This section searches 8 films that contain gallium for a surface energy of 0.899 J/m², with a tolerance of 0.050 J/m². We compute the surface energy of one candidate after another with MACE-MPA-0+D3(BJ) in MACE.

Earlier calculations give the mean nearest-neighbour distance of each candidate, as the following table lists.

```
candidate          crystal structure    film  mean nearest-neighbour distance (Å)
Ga2AsP(010)                       Cm  17.6 Å                                 2.37
GaIn2As3(100)                  I-4m2   4.2 Å                                 2.53
GaAlSb2(11-20)                   R3m   8.8 Å                                 2.64
Al3GaIn2N6(10-10)               P31m   9.9 Å                                 1.91
GaN(10-10)                  wurtzite  11.0 Å                                 1.90
GaAs(110)                zinc blende  10.0 Å                                 2.45
Al4GaP5(100)                   I-4m2   7.8 Å                                 2.32
Ga5AsP4(010)                      Cm   3.9 Å                                 2.32
```

The choice of the next candidate follows a trend seen in earlier results for films that contain gallium: a larger mean nearest-neighbour distance mostly comes with a lower surface energy.

We take Al4GaP5(100) first and obtain a surface energy of 1.063 J/m².

We are above the target and move to GaAs(110), whose mean nearest-neighbour distance of 2.45 Å is larger. This gives 0.833 J/m².

The last two results, joined by a straight line, point to a mean nearest-neighbour distance of about 2.41 Å. Of the candidates left, Ga2AsP(010) (2.37 Å) comes closest, and its calculation returns 0.856 J/m².

This crystal matches the target 0.899 J/m² and ends the search after three runs.